Working out the biaxial strain in the (0001) plane needed for a given density in Zr2InC (P6_3/mmc)

The question was at which biaxial strain in the (0001) plane the density of Zr2InC (P6_3/mmc) would reach 6.96 g/cm³, within 0.01 g/cm³, and we answered it with PBEsol calculations in VASP. Only the settings -1, 0, +1 and +2 % are admissible for the calculations.

We started at 0 % and got 7.16 g/cm³. At this point the value was too high. We knew that stretching a crystal usually lowers its density, so we moved to +1 %, which gave 7.06 g/cm³. Joining the last two results with a straight line pointed to about +2.0 % for the target. The run at +2 %, the nearest available setting, gave 6.96 g/cm³. That was within the tolerance, so we stopped there.

All of the runs from above are collected in the table below, first to last.

```
strain (%)  density (g/cm³)
0                      7.16
1                      7.06
2                      6.96
```